Finding a chosen Drude plasma energy among crystals of two elements

Which of 12 crystals of two elements has a Drude plasma energy of 5.76 eV, within 0.20 eV? The Drude plasma energy is calculated for one candidate at a time. The calculations use PBEsol in FLEUR MaX-R8.1. The structures came from an earlier relaxation. That relaxation used PBE. Each candidate's Fermi velocity comes from an earlier calculation. The table gathers these values.

| candidate | structure | mean Fermi velocity (×10⁵ m/s) |
|---|---|---|
| HfH2 | I4/mmm | 4.768 |
| AlAg | WC type | 9.978 |
| TiGe | rock salt | 3.489 |
| LiPt | WC type | 8.530 |
| LaS | rock salt | 6.803 |
| NbRh | P4/mmm | 5.907 |
| WMo | CsCl type | 6.243 |
| HfN | rock salt | 10.833 |
| AlRu | CsCl type | 5.424 |
| NbW | CsCl type | 7.919 |
| AgAu | P4/mmm | 12.099 |
| IrRu | WC type | 5.121 |

For crystals of two elements, earlier results link two properties. When the Fermi velocity is higher, the Drude plasma energy is mostly higher. The search follows this trend. The first candidate is AlAg. Its Drude plasma energy comes out at 6.90 eV. Too high. The next candidate needs a lower Fermi velocity. That is LiPt, at 8.530 ×10⁵ m/s. Its result is 6.70 eV. This lies above the target. A lower Fermi velocity should help. LaS is taken next, with a Fermi velocity of 6.803 ×10⁵ m/s. The result is 5.69 eV. This is the crystal we were looking for.